We now ask which of 11 crystals of space group P-43m that contain sulfur has a band gap of 1.5 eV, within 0.1 eV, calculating the band gap for one candidate at a time with PBE in FLEUR MaX-R8.1. The starting point for these calculations was a set of structures already relaxed with PBEsol.

To steer the search we use the mean atomic mass, which is already known for every candidate, as shown in the table below.

```
candidate	mean atomic mass (u)
Hg4Se3S	134
Cd4Te3S	108
Zn4Se3S	66
Hg4SeS3	122
Be4SeS3	26
Ag4SO	80
Au4SO	139
Li4SO	13
Cd4Se3S	90
Mg4Se3S	46
Zn3CdS4	55
```

Earlier results for crystals of space group P-43m that contain sulfur show that those with a higher mean atomic mass mostly have a smaller band gap, and this guides our choice among the candidates.

The first candidate is Zn3CdS4, and the calculation gives a band gap of 1.9 eV. This is too high, so a crystal with a higher mean atomic mass is chosen next: Zn4Se3S, with a mean atomic mass of 66 u. It gives 1.5 eV. That falls within the tolerance, so the search ends here with this crystal after two runs.